We want the minimum direct gap of BP (wurtzite) to be 2.47 eV, within 0.03 eV. The question is which shear strain between [1-100] and [11-20] gives this. Calculations with GFN1-xTB in tblite answer it. Calculations are available only at 0, +2.25, +4.5 and +6.75 %.

The first setting is 0 %. The value there is 2.62 eV. The first run used a setting at one end of the range, and its value is too high. Only settings on one side remain. The next run uses +2.25 %. It gives 2.47 eV. The target of 2.47 eV is reached within the tolerance. The search ends after two runs.